The biaxial strain in the (010) plane at which the band gap of WMo3S8 (Pmm2) comes to 1.271 eV, within 0.020 eV, is sought. Calculations were performed with HSE06@PBE in GPAW 26.7.0. The structures used here were obtained beforehand by relaxation with r2SCAN+D3(BJ). No settings other than -1, 0, +1 and +2 % were considered in the calculations.

A first run is made at 0 %. It gives 1.368 eV. The result lies above the target. To find the direction, a second run is performed at -1 %, which yields 1.405 eV. By a linear estimate from the last two runs, the target lies at about +2.6 %. The run is made at the nearest available setting, +2 %, and gives 1.052 eV. With the target between the values at 0 % and +2 %, +1 % is chosen next, giving 1.263 eV. This value lies within the tolerance, so the search was concluded after four runs. Interpolation between the runs places the exact value of 1.271 eV at about +0.92 %.